I looked for the pressure at which Co2Ni2SiGe (P3m1) has a maximum atomic spin moment of 0.105 μB, within 0.005 μB. The runs used PBEsol in VASP. Keep in mind that the settings are limited to 0, 2.5, 5 and 7.5 GPa.

I started at 5 GPa. That gave 0.048 μB. That was below the target, and one run can't show the direction. A second run at 2.5 GPa gave 0.074 μB. A straight line through the last two runs reaches the target at about -0.5 GPa. The nearest available setting is 0 GPa. It gave 0.107 μB. This lies within the tolerance of the target. The search took three runs.